Out of 14 crystals that contain sodium we seek one whose density is 2.63 g/cm³ to within 0.10 g/cm³, computing the density for one candidate at a time with SevenNet-l3i5 in SevenNet.

Known values of the mean atomic mass for the candidates are as follows.

| candidate | mean atomic mass (u) |
|---|---|
| Na7InO4 (Cmmm) | 28.31 |
| KNaNbBiO6 (Pmmm) | 46.00 |
| NaI (rock salt) | 74.95 |
| NaLiTaNbO6 (C2) | 39.98 |
| Na4CaCS (P-6m2) | 25.16 |
| NaSbO3 (Cmcm) | 38.55 |
| Na4MgCdCl8 (P2/m) | 36.59 |
| NaZnCO3F (P-6m2) | 23.91 |
| NaTaN2 (R-3m) | 57.99 |
| Na2AgSbBr6 (Fm-3m) | 75.50 |
| Na2Ge2Br3Cl3 (P-4m2) | 53.73 |
| Na2Mg2SeC (Pmm2) | 30.93 |
| KNa2AsO4 (I-42m) | 28.00 |
| Ba6Na2BiSbO12 (R-3) | 63.30 |

Earlier results for crystals that contain sodium show that those with a higher mean atomic mass mostly have a higher density. This guides the choice of the next candidate.

The first run is for Na4CaCS and gives 1.93 g/cm³.

Because the last result falls short of the target, Na4MgCdCl8 is taken next for its higher mean atomic mass of 36.59 u. Its result is 2.55 g/cm³.

This value satisfies the tolerance, and the search among the crystals stops with this one.